## A screen of crystals that contain silver by density of states near the Fermi level

To find which of 8 crystals that contain silver reached a density of states near the Fermi level of 0.60 states/eV per atom, within 0.01 states/eV per atom, candidates were calculated singly with PBE+D3(BJ) in VASP. All crystal structures had been relaxed beforehand using PBE.

Before the search, the mean atomic mass was on hand for all candidates:

| candidate | structure | mean atomic mass (u) |
|---|---|---|
| ZnAg6Si | Pmm2 | 93 |
| AlAg | WC type | 67 |
| CsAgF3 | I4/mcm | 60 |
| AgSnF6 | P-1 | 43 |
| K2AgF4 | C2/m | 37 |
| Al2CuAg2 | C2/m | 67 |
| AgGeF6 | P-1 | 37 |
| AlCuAg | I4mm | 66 |

Among crystals that contain silver, a higher mean atomic mass had mostly gone together with a lower density of states near the Fermi level in earlier results. The search made use of this. The first candidate was AgGeF6, with a density of states near the Fermi level of 0.62 states/eV per atom. Too high, and the search moved to a higher mean atomic mass, choosing AgSnF6 (43 u), which gave 0.60 states/eV per atom. The match was close enough to 0.60 states/eV per atom, and the search among the crystals ended with this one.